## Tuning the volume per atom of Al2Au2C3 (R3m) by pressure

Using SIESTA and LDA, a series of runs was performed on Al2Au2C3 (R3m) to locate the pressure at which its volume per atom equals 12.541 Å³ within 0.020 Å³. Runs can be carried out at 0, 1.5, 3 and 4.5 GPa and at no other settings.

At 0 GPa, the initial calculation yields 12.881 Å³. So far the value is too high. It is known that pressure lowers the volume per atom. The search therefore continues with 3 GPa, and the result is 12.645 Å³. Fitting a straight line to the two most recent points suggests about 4.3 GPa. The closest setting that can be used is 4.5 GPa, where the result is 12.534 Å³. The result is within the tolerance, so no further runs are needed. The search required three runs in total.